Which of 11 crystals of space group Imm2 that contain phosphorus has a band gap of 0.26 eV, within 0.06 eV? To find out, I calculated the band gap of the candidates one at a time with TPSS in VASP 6.6.1. The crystal structures had been relaxed beforehand with PBEsol.

The known values of mean atomic mass for the candidates are these:

```
candidate,mean atomic mass (u)
Ga2B3P5,32.7
Al2GaAsP2,43.4
In3SbAsP,95.4
Al3SbAsP,51.4
Al3Ga2P5,37.5
In3BiAsP,109.9
Al3AsP2,36.3
Ga3BiAsP,87.3
AlGa2In2P5,55.1
AlIn2Sb2P,88.5
Nb2AsP,72.9
```

The search was guided by a trend seen in earlier results for crystals of space group Imm2 that contain phosphorus, namely that a higher mean atomic mass mostly comes with a smaller band gap.

The first calculation, for Ga2B3P5, gave 0.42 eV. To bring the value down, the next crystal needed a higher mean atomic mass. I took Al3Ga2P5, with 37.5 u, and the result was 1.66 eV. Against the rule of thumb, Al3Ga2P5 took the value away from the target, which shows that the mean atomic mass is not all that counts. The search continued from there. As the value was too high, I moved to AlIn2Sb2P, whose mean atomic mass of 88.5 u is higher. It gave 0.23 eV. This crystal is therefore the one sought, found after three runs.